The pressure at which the lattice parameter c of Sr2HfTiO6 (P4/mmm) reaches 3.989 Å, within 0.004 Å, is determined from PBE calculations performed with SIESTA 5.4.2. The search was confined to the discrete settings 0, 3, 6, 9 and 12 GPa.

The search is started at 0 GPa, where 4.063 Å is obtained. Because pressure usually shortens the lattice parameters and the current value was too high, 3 GPa was chosen for the next run, giving 4.039 Å.

A straight line through the last two runs reaches the target at about 9.2 GPa. The nearest available setting, 9 GPa, gives 3.996 Å. Proceeding further in the same direction, a calculation at 12 GPa is performed and gives 3.977 Å. No setting meets the tolerance. The neighbouring settings 9 GPa and 12 GPa give results either side of the target of 3.989 Å, but neither lies close enough. The nearer is 9 GPa, with 3.996 Å, and a straight line between the two results reaches 3.989 Å at about 10.1 GPa.